To find the share of Se replaced by Te that gives In2Cu2Se3S (C2) a density of 5.480 g/cm³ (within 0.020 g/cm³), I ran a series of PBE calculations in VASP. Of all the settings one might want, only 0, 33.3, 66.7 and 100 % can actually be computed.

The first calculation is at 33.3 % and yields 5.419 g/cm³. Since the result is too low and a single run cannot tell the direction, I checked 66.7 % as well. The result there is 5.517 g/cm³. The search ends without a match. Settings 33.3 % and 66.7 % are neighbours, and their results bracket 5.480 g/cm³, yet both fall outside the tolerance. Of the two, 66.7 % comes closest at 5.517 g/cm³. Interpolating linearly between them puts the target at roughly 54 %.